The question here is which of 12 crystals of space group P-6m2 has a transverse speed of sound of 3.614 km/s, within 0.100 km/s. I calculated the transverse speed of sound for one candidate at a time with PET-MAD-S 1.6 in UPET 0.3.1. The following table gives the known mean atomic mass for every candidate.

```
candidate,mean atomic mass (u)
Ba2Cu2AsP,84.61
RbSr2AsI2,98.24
KSr2AsI2,90.51
HfMoN2,75.61
ZrHfMo2N4,64.71
V2SiAs2S2,49.13
K2ZnCdP2,52.99
TaNbVN3,61.14
ZrHf3Nb4N8,69.40
RuMoGe,89.88
NaSr2AsI2,87.83
W2Mo3N5,72.56
```

For crystals of space group P-6m2, earlier results indicate that the transverse speed of sound is mostly lower where the mean atomic mass is higher. I chose the candidates accordingly.

1. I began with RbSr2AsI2, which gave 1.536 km/s.
2. This is too low, so I turned to a crystal with a lower mean atomic mass: ZrHfMo2N4, whose mean atomic mass is 64.71 u. It gave 3.929 km/s.
3. From the last two results, a linear estimate pointed to a mean atomic mass of about 69.12 u. Among the remaining candidates, ZrHf3Nb4N8 was closest, with 69.40 u, and its result was 4.165 km/s.
4. With ZrHf3Nb4N8, the value moved away from the target instead of toward it, so the mean atomic mass cannot be the only factor. As the result was above the target, the next candidate needed a higher mean atomic mass. HfMoN2, with 75.61 u, gave 3.653 km/s.

This crystal is the one that was sought, and the search ended after four runs.